We next determine the shear strain between [001] and [110] that gives InP (zinc blende) a minimum direct gap of 0.385 eV, within 0.010 eV, through a series of PBEsol calculations in FLEUR MaX-R8.1. The crystal structures had been relaxed with HSE06 before these calculations. Runs are available at 0, +1.8, +3.6 and +5.4 % and at no other settings.

A first run at 0 % returns 0.503 eV. Because the first run was already at a limit of the range and came out too high, the remaining choices all fall on one side. +1.8 % was next in line and produced 0.444 eV.

Following a straight line through the two most recent runs, we expect the target around +3.6 %. At +3.6 %, the nearest available setting, we obtain 0.379 eV. That result lies within the tolerance, and no further runs were needed. The search took three runs in total.